At which biaxial strain in the (0001) plane does YOF (R-3m) have an in-plane stress of 4.82 GPa, within 0.60 GPa? This is determined with PET-MAD-S 1.6 calculations in UPET 0.3.1. Runs are possible only at -2.4, -1.2, +1.2 and +2.4 %.

At -1.2 %, the result is -2.88 GPa. The current value is too low, and more stretching needs more tensile stress. The search therefore moves to +2.4 %. The result there is 4.97 GPa. This is close enough to 4.82 GPa. The search is complete. An interpolation between runs puts the exact value of 4.82 GPa near +2.33 %.